This section determines the strain along [0001] under uniaxial stress for which Ti4AlCoN2 (P-6m2) has a transverse strain of -0.3 %, with a tolerance of 0.1 %. The calculations were done with VASP at the PBEsol level. Permitted settings for the runs: -3, -1.5, +1.5 and +3 %.

The first run, at -1.5 %, gives 0.4 %. Given that the present value is too high and that a crystal that is stretched in one direction usually shrinks across it, the appropriate next setting is +1.5 %. It gives -0.3 %. This is within the tolerance, and the search ends.